# Mean nearest-neighbour distance across crystals that contain gallium

There are 8 crystals that contain gallium to choose from. We want one whose mean nearest-neighbour distance is 2.5239 Å, to within 0.0050 Å. The mean nearest-neighbour distance is calculated for each candidate in turn, with CP2K 2026.2 at the PBE+D3(BJ) level.

The table below gives the known mean atomic mass of each candidate.

| candidate | structure | mean atomic mass (u) |
|---|---|---|
| GaIn2As3 | P3m1 | 87 |
| Ga2In3As4P | R3m | 81 |
| GaCuCl4 | P2/m | 46 |
| GaSb2AsP2 | P3m1 | 75 |
| GaInAs2 | Pm | 84 |
| GaInP2 | P-4m2 | 62 |
| GaIn3S4 | Pm | 68 |
| GaIn2Sb3 | I-4m2 | 111 |

For crystals that contain gallium, earlier results link mean atomic mass and mean nearest-neighbour distance. A higher mean atomic mass usually means a larger mean nearest-neighbour distance. The choice follows that link.

First up is GaInP2, with a mean nearest-neighbour distance of 2.4253 Å.

Below target. The next choice is Ga2In3As4P, with a higher mean atomic mass of 81 u. Its result is 2.5314 Å.

Above target. The next choice is GaSb2AsP2, with a lower mean atomic mass of 75 u. Its result is 2.5253 Å.

The result is close enough to the target. So this crystal is the one we wanted.